Here's the question. We have 15 crystals that contain magnesium. Which one has a band gap of 2.94 eV, within 0.20 eV? We calculate the band gap with SCAN in VASP, one candidate at a time. The geometries here were relaxed with PBEsol first. These calculations used them as they were.

The table lists the mean atomic mass for each candidate. We have those numbers already.

| candidate | structure | mean atomic mass (u) |
|---|---|---|
| Mg2TiO4 | P-3m1 | 23 |
| Mg2SeS | Pmmn | 40 |
| Mg2AsI | P3m1 | 63 |
| SrMg2CO | P3m1 | 33 |
| MgV3Cu3Pd | P4mm | 59 |
| MgHfH3 | Cmcm | 41 |
| Mg6SeSO4 | P-3m1 | 27 |
| MgGa6Ir6 | P6/mmm | 123 |
| Mg2Al3InO8 | Cm | 27 |
| Mg2OsH6 | Fm-3m | 27 |
| MgZn2CdO4 | R3m | 41 |
| MgCdC2O6 | R-3 | 26 |
| MgCdCu4Sn2S8 | P-42m | 55 |
| Mg4Zn3O7 | R3m | 29 |
| BaMg2As2 | P-3m1 | 67 |

Here is a useful trend. Among crystals that contain magnesium, when the mean atomic mass is higher, the band gap is mostly smaller. Earlier results show this. We follow it. For Mg2OsH6, the band gap is 3.74 eV. That's our starting point. The value is too high, so we move to a higher mean atomic mass. We take Mg2SeS (40 u) and get 2.58 eV. Draw a straight line through the last two results. Target at a mean atomic mass of about 36 u. So we take SrMg2CO, whose mean atomic mass is 33 u. That gives 0.00 eV. That's the wrong way for SrMg2CO, even though the rule of thumb said otherwise. So the mean atomic mass isn't everything. The search goes on. Being below the target, this result leads us to Mg4Zn3O7, which has a lower mean atomic mass of 29 u. The calculation returns 2.96 eV. Good. This is the crystal we wanted.